## Finding a crystal with a wanted volume per atom among crystals that contain cerium

Which of 14 crystals that contain cerium has a volume per atom of 10.4 Å³, within 0.5 Å³? The volume per atom is calculated with PBEsol in VASP, one candidate at a time.

The known mean atomic masses of the candidates are listed below.

```
candidate,structure,mean atomic mass (u)
CeZnCuO4,I4mm,48
Ce2SnO6,P-3m1,55
BaCeO3,Pnma,65
LaCeMg2,Heusler,82
CeVO3,cubic perovskite,48
CeH3C3O6,R3m,21
Ce2CdHgO6,R32,69
NaCeTi2O6,Fm-3m,35
CeGa2,P6/mmm,93
KCeIrO4,I4mm,62
Ba2CeRuO6,Fm-3m,61
Ce2GaSb4As,Cmmm,114
KCeCo2O6,P4/mmm,39
Ce3ZrO8,C2/m,53
```

For crystals that contain cerium, earlier results show that the volume per atom is mostly larger when the mean atomic mass is higher, so the next candidate is chosen with that in mind.

The first candidate is KCeIrO4, and its volume per atom comes out as 13.3 Å³.

Since the value is too high, CeZnCuO4 follows, with its lower mean atomic mass of 48 u. The result is 11.9 Å³.

The last two results, joined by a straight line, suggest a mean atomic mass of about 33 u. Among the remaining crystals, NaCeTi2O6 at 35 u is closest. It gives 11.4 Å³.

Too high, so the search moves to a lower mean atomic mass. CeH3C3O6, at 21 u, gives 10.2 Å³.

This crystal meets the target within the tolerance, which ends the search.